r2SCAN calculations in GPAW 26.7.0 locate the pressure that gives Nb3RuCN2 (I4mm) a lattice parameter c of 8.5122 Å, within 0.0030 Å. The setup permits calculations at 0, 2, 4 and 6 GPa and at no other settings.

A first calculation at 0 GPa returns 8.5644 Å. The current result is too high, and pressure usually shortens the lattice parameters. The search therefore tries 2 GPa next and obtains 8.5467 Å.

The linear estimate from the last two runs puts the target near 5.9 GPa. We run the closest setting, 6 GPa, and get 8.5128 Å. This is close enough to 8.5122 Å to meet the tolerance, so no further runs follow.

The table below gives the full sequence of runs, in the order in which we made them.

| pressure (GPa) | c (Å) |
|---|---|
| 0 | 8.5644 |
| 2 | 8.5467 |
| 6 | 8.5128 |